This part of the work searches over share of Cl replaced by Br for KLaCl4 (R-3m) until its mean nearest-neighbour distance matches 3.06 Å to within 0.01 Å, using PBE calculations in GPAW. For now, the set of settings we can run is limited to 0, 25, 50, 75 and 100 %.

At 100 %, the starting point, the result is 3.10 Å. A value that is too high from the very end of the range narrows things down to one side. Our next run therefore used 50 %, and it returned 3.00 Å.

Following a straight line through the last two runs, the target should be near 80 %. At 75 %, the nearest setting available, we get 3.06 Å. That is within the tolerance, so the search ends here after three runs.